Among 10 films with (11-20) faces, we search for one whose electron affinity equals 1.470 eV to within 0.050 eV. Each candidate is calculated in turn with PBEsol in GPAW. For each candidate, the table below lists the band gap obtained in earlier calculations.

```
candidate	crystal structure	film	band gap (eV)
LiCuBrCl(11-20)	P3m1	15.5 Å	1.85
HgZnTe2(11-20)	R3m	6.7 Å	1.12
MgSe(11-20)	wurtzite	6.3 Å	2.84
Be2CdHgS4(11-20)	P3m1	7.5 Å	1.84
MnCdSeS(11-20)	R3m	3.8 Å	0.37
ZnCdSeS(11-20)	R3m	8.0 Å	1.75
Al2TeC(11-20)	R3m	9.1 Å	0.42
SnPbTe2(11-20)	R-3m	9.0 Å	0.60
Na2HCl(11-20)	R-3m	7.4 Å	3.32
GaInAsN(11-20)	P3m1	5.6 Å	0.47
```

Earlier results for films with (11-20) faces show that those with a larger band gap mostly have a smaller electron affinity. This trend guides the choice among the candidates.

We begin with LiCuBrCl(11-20), for which the calculation gives 3.197 eV.

Being above the target, this result leads us to Na2HCl(11-20), which has a larger band gap of 3.32 eV. The calculation returns 1.456 eV.

The search thus ends with this crystal, which matches the target of 1.470 eV within the tolerance. In total it took two runs.